Search for the biaxial strain in the (100) plane that brings the in-plane stress of ZnAg2O2 (P2_1/c) to -1.335 GPa, within 0.100 GPa. The values are calculated with PET-OMat-S in UPET. The calculations can be done at -2, -1, +1 and +2 % and at no other setting.

Start at +1 %. Result: 1.046 GPa. Because more stretching needs more tensile stress and the current value is too high, the next setting to try is -1 %. This yields -1.065 GPa. The value moved toward the target but did not reach it. A run further on, at -2 %, gives -1.331 GPa. The target was -1.335 GPa. This result is within the tolerance, so the search ends.